The task is to identify which of 14 crystals of space group Cmmm has a maximum zone-centre phonon frequency without LO shift within 30 cm⁻¹ of 421 cm⁻¹, calculating the maximum zone-centre phonon frequency without LO shift with PET-MAD-S 1.6 in UPET 0.3.1 for one candidate at a time.

Earlier calculations already provide the volume per atom for each candidate. These values are:

| candidate | volume per atom (Å³) |
|---|---|
| YAl2GaN4 | 10.234 |
| NbPF | 16.313 |
| WSiO4 | 9.299 |
| Sc3AlN4 | 10.578 |
| NbNF | 12.608 |
| TaW3 | 16.392 |
| Al2CuRu | 13.034 |
| Al7Ir | 14.858 |
| CrMoO6 | 13.729 |
| Li2YTe2F | 26.841 |
| Mg6Te5Se | 25.447 |
| YAg2Te2F | 26.251 |
| TiSO4 | 10.018 |
| NbAsF | 17.177 |

Earlier results show a trend for crystals of space group Cmmm. Those whose volume per atom is larger mostly have a lower maximum zone-centre phonon frequency without LO shift, and this guides the selection.

1. We start with YAg2Te2F: 457 cm⁻¹.
2. To bring the value down, Li2YTe2F is chosen for its larger volume per atom of 26.841 Å³. It yields 410 cm⁻¹.

This is the crystal the search was looking for.